## Search among crystals of space group Cm for a target density

To find which of 11 crystals of space group Cm reaches a density of 5.304 g/cm³ within 0.200 g/cm³, we ran r2SCAN calculations in the unnamed code, one candidate at a time.

We used the known mean atomic mass of the candidates, listed here.

| candidate | mean atomic mass (u) |
|---|---|
| Zn5FeO6 | 40 |
| ZrHf5CN5 | 89 |
| Si5Sn2C5 | 36 |
| Ag10P2S8ICl3 | 68 |
| Cd2Hg3Te3Se2 | 137 |
| Cd3HgTe2SeS | 113 |
| GePb3TeSe3 | 132 |
| B2PN | 17 |
| Ta3NbO8 | 64 |
| AlBN2 | 16 |
| AlInTlAs3 | 95 |

For crystals of space group Cm, earlier results indicated that the density is mostly higher where the mean atomic mass is higher. The choice was guided by this. The search began with Cd3HgTe2SeS. Its density was 6.035 g/cm³. Since the result was too high, we chose AlInTlAs3, with a lower mean atomic mass (95 u). Its result was 5.840 g/cm³. Joining the last two results by a straight line gave a mean atomic mass of about 46 u. We took Zn5FeO6, the nearest remaining candidate at 40 u, and got 5.558 g/cm³. The value was above the target. We moved to a lower mean atomic mass and took Si5Sn2C5 (36 u), which gave 3.319 g/cm³. After four runs, the search was stopped. The earlier results and the search rule pointed to a mean atomic mass between 36 u and 40 u for a target of 5.304 g/cm³. No untried candidate lay in that interval, and the nearest value found was 5.558 g/cm³, for Zn5FeO6.